The aim is to find the pressure that brings the lattice parameter a of CaCO3 (R-3c) to 4.9812 Å within 0.0030 Å. We calculate this with r2SCAN in VASP. We compute this quantity only at 0, 2.5, 5 and 7.5 GPa.

The search begins at 0 GPa, which yields 5.0213 Å.

The value so far is too high. Since pressure usually shortens the lattice parameters, the next run uses 5 GPa, which gives 4.9793 Å.

This run satisfies the tolerance and completes the search.

An interpolation between the calculated points reaches 4.9812 Å exactly at about 4.77 GPa.